For AlIn2AsP2 (P3m1), the pressure is varied until the lattice parameter c comes to 10.0128 Å within 0.0100 Å, with each run calculated by PBEsol in Quantum ESPRESSO 7.5. At present, the calculations can be carried out at 0, 1.5, 3 and 6 GPa only.

The search begins at 3 GPa, which gives 9.9459 Å. The value so far is too low. Because pressure usually shortens the lattice parameters, the next run uses 0 GPa, which gives 10.0750 Å. From the last two runs, a straight line puts the target at about 1.4 GPa. Closest to that is 1.5 GPa, with a result of 10.0075 Å. The search is complete after three runs, since the value meets the tolerance.